This section describes a search among 11 crystals that contain gallium for a band gap of 2.7 eV, within a tolerance of 0.1 eV. Each candidate was calculated in turn with r2SCAN as implemented in VASP 6.6.1. For each candidate, the volume per atom is already known from earlier calculations, as listed below.

| candidate | structure | volume per atom (Å³) |
|---|---|---|
| Al3Ga2InP6 | P31m | 21.20 |
| ScGaN2 | R3m | 13.01 |
| AlGa4Sb5 | Cm | 28.97 |
| Ga4BiSb3 | P-43m | 29.60 |
| Ga3Sb2As | P3m1 | 26.84 |
| GaBO3 | R-3c | 8.61 |
| Mn4Ga5Ni | P4/mmm | 13.25 |
| Sc3Al3Ga5BN12 | P31m | 11.37 |
| GaIn7Sb8 | P-4m2 | 34.45 |
| Ga4In2SbAs5 | P3m1 | 25.68 |
| VGaO3 | R3c | 10.00 |

Among crystals that contain gallium, a larger volume per atom mostly goes with a smaller band gap, according to earlier results. This guides which candidate to try next.

Starting with ScGaN2, we obtain a band gap of 2.5 eV. This is too low, so the next candidate should have a smaller volume per atom. We chose Sc3Al3Ga5BN12, with a volume per atom of 11.37 Å³, which gives 2.7 eV. The search is complete: this is the crystal being looked for.